Let's find, for Si5GeN8 (R-3m), the biaxial strain in the (0001) plane at which the band gap is 3.980 eV, allowing 0.004 eV either way. The calculations are done with HSE06@PBE in GPAW. For the structures, we used ones already relaxed with PBEsol, a separate method from the one used here. Before guessing, remember that the setting can only be -3, -2, -1 and 0 %, because those are the runs we are able to do.

The first run, at 0 %, gives 3.750 eV. Because the first run used an extreme setting and undershot, every remaining candidate lies on the same side. Next up is -1 %, and it comes out at 3.873 eV. A linear estimate from the last two runs points to about -1.9 %. Taking the nearest available setting, -2 %, we get 3.970 eV. We moved toward the target but fell short. Continuing in the same direction to -3 % gives 3.979 eV. So we are within the tolerance of the target and can stop here.